### Which pressure gives Zr2TiO6 (P-3m1) the minimum direct gap we want?

The task is to find the pressure at which Zr2TiO6 (P-3m1) has a minimum direct gap of 2.11 eV, within 0.01 eV. I use BLYP in SIESTA for the calculations. I took crystal structures that had already been relaxed with PBE. Keep in mind that the calculations cover just 0, 3, 6 and 12 GPa. Values in between were not computed.

I begin with 0 GPa, which yields 2.06 eV. My first run already used a setting at one end of the range, and its value came out too low. That leaves only settings on one side, so I try 3 GPa next. It gives 2.09 eV. I fit a straight line to the last two runs and read off about 5.0 GPa. The run at 6 GPa, the nearest available setting, gives 2.11 eV. That meets the target: at 6 GPa, the result is 2.11 eV, after three runs in total.

The following table gathers the runs described above, listed in the order I ran them.

| pressure (GPa) | minimum direct gap (eV) |
|---|---|
| 0 | 2.06 |
| 3 | 2.09 |
| 6 | 2.11 |